### The biaxial strain in the (001) plane required for a given volume per atom of MgTaNbO6 (P-42_1m)

The aim is to establish the biaxial strain in the (001) plane for which the volume per atom of MgTaNbO6 (P-42_1m) lies within 0.03 Å³ of 11.64 Å³. To this end, runs at several settings were made with PET-OMat-S in UPET 0.3.1. It should be understood that results can be obtained solely at -3.6, -2.4, -1.2 and 0 %.

The search begins at 0 %, where the value obtained is 11.83 Å³. The value obtained so far is too high. Since stretching a crystal usually gives it more volume, the next run is made at −1.2 %, which gives 11.64 Å³. This value lies within the tolerance, so no further runs are needed.